### Which strain along [0001] under uniaxial stress gives Fe2SbTe (P-6m2) the required Fermi velocity

We search for the strain along [0001] under uniaxial stress that brings the Fermi velocity of Fe2SbTe (P-6m2) to 3.39 ×10⁵ m/s within 0.01 ×10⁵ m/s, using PBEsol in VASP 6.6.1. The setup permits calculations at -1.6, -0.8, 0, +0.8 and +1.6 % and at no other settings.

Starting at -0.8 %, the result is 3.50 ×10⁵ m/s.

The value exceeds the target. A single run gives no direction, so we try +0.8 % next and get 3.38 ×10⁵ m/s.

That result meets the tolerance, and the search ends after two runs.

Between the calculated points, the value reaches exactly 3.39 ×10⁵ m/s at roughly +0.667 %.